## Which of the single layers that contain chlorine has the wanted ionisation energy

Here are 12 single layers that contain chlorine. We want one whose ionisation energy comes to 7.85 eV, within 0.10 eV. Candidates are calculated one after another with HSE06 in VASP 6.6.1. A separate method, PBEsol, was used to relax the structures first. Earlier calculations already give the band gap of each candidate. The table below lists them.

\begin{tabular}{lr}
\hline
candidate & band gap (eV) \\
\hline
CaCdCl4 & 5.67 \\
AsCl3 & 3.89 \\
AlClO & 7.48 \\
CuBiCl4 & 2.32 \\
NaBiCl4 & 3.80 \\
Bi2PICl2 & 1.90 \\
Mg3Br5Cl & 6.19 \\
LuCl3 & 6.86 \\
ZrHfSn2N4Cl4 & 2.59 \\
CaZnCl4 & 5.86 \\
TiCdCl6 & 3.36 \\
SbCl3 & 3.68 \\
\hline
\end{tabular}

Earlier results for single layers that contain chlorine show a pattern. Those with a larger band gap mostly have a higher ionisation energy. That helps steer the search.

First up is Bi2PICl2, with a result of 5.56 eV. The result falls short. We turn to a crystal with a larger band gap: CaZnCl4, at 5.86 eV. Its result is 8.91 eV. This is above the target. A candidate with a smaller band gap should help, and AsCl3 has one, at 3.89 eV. Its result is 7.85 eV. This crystal is the one the search was looking for.